### Finding the strain along [100] under uniaxial stress that gives MnCdS2 (Cm) the wanted volume per atom

Using PET-OMat-S in UPET, we search for the strain along [100] under uniaxial stress that gives MnCdS2 (Cm) a volume per atom of 24.178 Å³, within 0.010 Å³. Only the settings -1.2, 0, +1.2 and +2.4 % were available for the calculations.

We start at 0 %, which gives 24.088 Å³. The value so far is too low. Since stretching a crystal usually gives it more volume, the next setting should lie on the side that corrects this, so we try +2.4 %, which gives 24.252 Å³. Going by a straight line through the last two runs, the target lies at about +1.3 %. So the next run is at +1.2 %, the nearest possible setting, which gives 24.175 Å³. Since the result now agrees with the target within the tolerance, no further runs are needed.